The aim is to find the share of O replaced by S at which the mean nearest-neighbour distance of ZnO (wurtzite) reaches 2.098 Å, within 0.020 Å. Calculations with PBEsol in the unnamed plane-wave code are used to answer this. Only the settings 0, 12.5, 50, 75 and 100 % were available for the runs.

A first calculation at 12.5 % returns 1.990 Å. The first value lies below the target, but with only one point the direction is unclear. A second run at 50 % gives 2.064 Å. From the last two runs, a linear estimate puts the target at about 67 %. The closest setting available is 75 %, and there the result is 2.111 Å. The result lies within the tolerance, and the search is complete after three runs.